Search among point defects in crystals that contain oxygen for a wanted change in volume per atom

Calculations with PET-OMat-S in UPET were run one candidate at a time to find which of 8 point defects in crystals that contain oxygen had a change in volume per atom of -3.4 %, within 0.1 %. The distance to the site's neighbours of each candidate was already known from earlier calculations and is listed below.

```
candidate    crystal structure                      defect  mean distance to neighbours (Å)
MgZn7O8                     Pm   H-doped, cell of 32 atoms                             2.03
Sr4As2O                 I4/mmm  Te-doped, cell of 35 atoms                             3.51
InCu3O2                   R-3m  Mn-doped, cell of 24 atoms                             1.99
MgO                   wurtzite                     4.17% N                             2.04
LiNb3O8                   Cmcm  Pt-doped, cell of 48 atoms                             2.00
SrCu2O3                   Cmmm  Li-doped, cell of 36 atoms                             2.00
BiFeO3                     R3c  Pd-doped, cell of 30 atoms                             2.07
La4Zr3HfO14               R-3m   H-doped, cell of 44 atoms                             2.14
```

For point defects in crystals that contain oxygen, earlier results had shown that the distance to the site's neighbours and the change in volume per atom mostly rose together, with a larger distance to the site's neighbours giving a larger change in volume per atom. We relied on this when choosing.

The first candidate was H-doped La4Zr3HfO14, whose change in volume per atom came out at -0.1 %.

The result was above the target, and we moved to a smaller distance to the site's neighbours with Mn-doped InCu3O2 (1.99 Å), which gave -3.4 %.

That result matched -3.4 % within the tolerance, so the search stopped after two runs.